The task is to determine the thickness of a film with (11-20) faces that brings the ionisation energy of GaP (wurtzite) to 5.685 eV ± 0.010 eV, by calculations with PBE in SIESTA. Results can be obtained at 3.9, 5.8, 7.8 and 9.7 Å, but not at intermediate settings.

Starting at 9.7 Å, the calculation returns 5.382 eV.

A value too low at the extreme setting leaves settings on one side only. Of these, 7.8 Å comes next. Its result is 5.468 eV.

The value moved toward the target without reaching it, so the search continues to 3.9 Å. There the result is 5.678 eV.

This is within the tolerance, and the search ends.